# Finding the pressure at which H5C9SClO (P-1) reaches a target volume per atom

This section seeks the pressure that brings the volume per atom of H5C9SClO (P-1) to 8.7 Å³, within 0.1 Å³. The calculations are done with r2SCAN+D4 in the unnamed plane-wave code. Only the settings 0, 2, 4 and 8 GPa were available for the runs.

The first run, at 0 GPa, gives 11.1 Å³. It is known that pressure lowers the volume per atom. With the present value too high, the next run therefore uses 4 GPa, which yields 9.4 Å³.

Still short of the target after a step in the right direction, the search goes on to 8 GPa. The result is 8.7 Å³. Since this result is close enough to the target of 8.7 Å³, the search ends.